Determination of the strain along [111] under uniaxial stress yielding a specified volume per atom for CsPbBr3 (cubic perovskite)

A volume per atom of 42.203 Å³, within 0.010 Å³, was sought for CsPbBr3 (cubic perovskite) by varying the strain along [111] under uniaxial stress. All runs were performed with PBE+D3(BJ) in CP2K 2026.2. Runs are restricted to the settings -2.4, -1.6, -0.8 and 0 %.

A first run was made at -1.6 % and gave 42.062 Å³.

Because stretching a crystal usually gives it more volume, a value that is too low indicates on which side the next setting should lie. Accordingly, 0 % was tried, with a result of 42.208 Å³. The value agrees with the target of 42.203 Å³ within the tolerance, and the search was therefore stopped after two runs.